Adjusting biaxial strain in the (0001) plane to bring TaNbN2 (P-6) to a target density

I want the biaxial strain in the (0001) plane at which TaNbN2 (P-6) has a density of 10.86 g/cm³, to within 0.02 g/cm³. The runs are PET-OMat-S calculations in UPET. My calculations are restricted to -2.4, -1.6, -0.8 and 0 %, so the answer has to come from those runs.

At 0 % the first run gives 10.72 g/cm³.

Stretching a crystal usually lowers its density. With the current value too low, that points me to -0.8 %, and the run there gives 10.85 g/cm³. That is within the tolerance, so I stop here after two runs.